# In search of the right biaxial strain in the (001) plane: the strain normal to the plane of Ta (bcc)

For Ta (bcc), I searched for the biaxial strain in the (001) plane that sets its strain normal to the plane to -1.470 %, within 0.300 %, using CHGNet 0.3.0 in the chgnet package. I could only run the calculations at -2, -1, +1 and +2 %, so the answer has to come from those settings.

My first run, at -1 %, gives 1.645 %. So far the value was too high. It is well established that a crystal that is stretched in a plane usually gets thinner across it, so the next setting to try was +2 %, and it gave -3.177 %.

By a straight line through the last two points, the target should lie around +0.9 %. At +1 %, the nearest setting, the result is -1.615 %. This falls within the tolerance, and I stopped there.

Laid out in one place, and in the order in which they were made, the runs look like this.

```
strain (%)  normal strain (%)
-1                      1.645
2                      -3.177
1                      -1.615
```